Which biaxial strain in the (100) plane brings the band gap of Ga3InSe4 (Cm) to 0.46 eV, give or take 0.04 eV? The answer comes from PBEsol+D3(BJ) calculations in GPAW. All structures were first relaxed with r2SCAN+D3(BJ), and these relaxed structures were used here. No values are stored for settings other than -1.6, -0.8, 0, +0.8 and +1.6 %.

First, at −0.8 %: 0.81 eV.

One run cannot show the direction, and this one came out too high. The next run, at 0 %, gives 0.63 eV.

A linear estimate from the previous two runs gives about +0.76 %. Next comes +0.8 %, the nearest available setting, with 0.45 eV.

Since this lies within the tolerance of the target, no further runs are needed.

All runs from the description above are collected here in the order of execution.

```
strain (%)  band gap (eV)
−0.8                 0.81
0                    0.63
0.8                  0.45
```